Which biaxial strain in the (100) plane gives the wanted volume per atom for ZnCdBr2Cl2 (Cm)

Target: a volume per atom of 25.5 Å³ for ZnCdBr2Cl2 (Cm), within 0.1 Å³. The setting to vary is the biaxial strain in the (100) plane. All runs use PBE+D3(BJ) in VASP. Settings are fixed in advance. They are 0, +1, +2 and +3 %, and runs are possible at these only.

A first calculation at 0 % gives 25.2 Å³. So far the result is too low. Since stretching a crystal usually gives it more volume, the search moves to +1 %. That run gives 25.5 Å³. That is close enough to 25.5 Å³. No further runs are needed.